Among 15 crystals of space group C2, we search for one with a volume per atom of 12.12 Å³ within 0.60 Å³, calculating each candidate separately with SevenNet-l3i5 in SevenNet. The table gives the known mean atomic mass of the candidates.

| candidate | mean atomic mass (u) |
|---|---|
| AlGa3Ag4Se8 | 81.2 |
| LuYSi2O7 | 39.3 |
| Ga2In3Sb5 | 109.3 |
| Na2TaNbO6 | 41.6 |
| Ge2SnO6 | 40.0 |
| AlInHgSe2O2 | 76.0 |
| Li4YNbO6 | 25.5 |
| TiTaSi3Ge | 64.3 |
| HfSi5Ge6 | 62.9 |
| Li4YVO6 | 22.0 |
| LuScSi2O7 | 35.3 |
| SiGe2Sn3N8 | 45.8 |
| LaScSi2O7 | 32.0 |
| TiSi3O8 | 21.7 |
| V2FeCuO7 | 30.3 |

To guide the choice, we use a trend from earlier results for crystals of space group C2: those with a higher mean atomic mass mostly have a larger volume per atom.

For LaScSi2O7, the first candidate, the result is 13.08 Å³. To bring the value down, V2FeCuO7 is calculated (mean atomic mass 30.3 u, lower): 12.33 Å³. Here we have found the crystal in question, and no further run is needed.